We seek the biaxial strain in the (10-10) plane at which Ti2GeC (P6_3/mmc) has a volume per atom of 13.65 Å³, to within 0.01 Å³, and we use MACE-MPA-0 in MACE to find it. Our calculations admit no settings other than 0, +0.5, +1 and +1.5 %.

The search opens with a run at 0 %. It yields 13.37 Å³. So far the value is too low. Given that stretching a crystal usually gives it more volume, the search turns to +0.5 %, where the calculation yields 13.47 Å³. A straight line through the two latest runs meets the target near +1.40 %. The closest setting on offer is +1.5 %. It returns 13.65 Å³. This meets the target 13.65 Å³ within the tolerance and ends the search after three runs.